# Finding the biaxial strain in the (0001) plane that gives ScGa2InO6 (R3) the wanted band gap

At which biaxial strain in the (0001) plane does ScGa2InO6 (R3) have a band gap of 4.647 eV? We accept a deviation of 0.010 eV. The calculations use HSE06 in the unnamed code. The crystal structures were relaxed beforehand with another method, PBEsol. Pick the setting from this list: -3, -2, -1 and 0 %. Other values cannot be run.

First we calculate at 0 %. This gives 4.522 eV. The first setting was at the edge of the range. Its result is too low. The remaining settings all lie on one side of it. Next comes -2 %, which gives 4.740 eV. A linear estimate from the last two runs gives about -1.1 %. The nearest setting available is -1 %. There we get 4.640 eV. At -1 % we get 4.640 eV. This meets the target of 4.647 eV. It took three runs.